Which of 17 crystals that contain barium has an effective electron mass of 0.13 mₑ, within 0.02 mₑ? This is answered by calculating the effective electron mass of one candidate at a time, with PBE+D3(BJ) in SIESTA 5.4.2.

Earlier calculations give the band gap for every candidate, as shown in the following table.

| candidate | structure | band gap (eV) |
|---|---|---|
| Ba2LaSbO6 | C2/m | 3.31 |
| BaAuTeF | P4/nmm | 0.92 |
| BaLi4N2 | I4_1/amd | 0.77 |
| BaSr2Sn3O9 | P-3m1 | 0.48 |
| KBaNaSnO4 | P-1 | 1.31 |
| Ba2SrSn3O9 | P-3m1 | 0.30 |
| BaLiP | P-62m | 0.72 |
| Ba2NaLiBi2 | P-62m | 0.52 |
| BaIF | P4/nmm | 4.18 |
| K3Ba2NaSn2O8 | P1 | 1.46 |
| Ba3ZnP2S | P4/mmm | 0.43 |
| BaCl2 | fluorite | 5.80 |
| Ba2NaLiAs2 | P-62m | 0.75 |
| BaSnF4 | P4/nmm | 3.56 |
| KBa2Na3Sn2O8 | P1 | 1.42 |
| BaLiTeF | P4/nmm | 2.89 |
| Ba2NaLiSb2 | P-62m | 0.74 |

The choice of candidates is guided by earlier results for crystals that contain barium. In these, a larger band gap has mostly come with a larger effective electron mass.

The search starts with Ba3ZnP2S, whose effective electron mass turns out to be 0.39 mₑ. To bring the result down, the search picks a crystal with a smaller band gap: Ba2SrSn3O9 (0.30 eV). It gives 0.12 mₑ. This is the crystal that was looked for, found after two runs.